## Finding the biaxial strain in the (001) plane for a set volume per atom in GaInP2 (P-4m2)

Here, rSCAN calculations in VASP locate the biaxial strain in the (001) plane that gives GaInP2 (P-4m2) a volume per atom of 22.3 Å³ to within 0.1 Å³. Runs are possible at -2, -1, 0, +1 and +2 % only.

A first run at 0 % returns 22.8 Å³. The current value is too high. It is known that stretching a crystal usually gives it more volume. This points the search to −2 %, and the run there gives 22.3 Å³. This meets the target: −2 % gives 22.3 Å³, after two runs.